# Finding the share of Ag replaced by Au at which MgAg (CsCl type) reaches a given volume per atom

A value of the share of Ag replaced by Au is looked for at which the volume per atom of MgAg (CsCl type) lies within 0.02 Å³ of 17.64 Å³. The calculations are done in UPET with PET-OMAD-S. Runs are restricted to a fixed set of settings, namely 0, 25, 50, 75 and 100 %.

A value of 17.52 Å³ is found in the first run, which is made at 25 %. So far the value is too low. One run is not enough to show which way to go, so the calculation is repeated at 50 %, giving 17.40 Å³.

Since the last step went the wrong way, a setting on the other side is tried next: 0 %. This gives 17.65 Å³. The target is therefore met within the tolerance, and the search ends here after three runs. By interpolation between the runs, a value of exactly 17.64 Å³ is expected at about 1.9 %.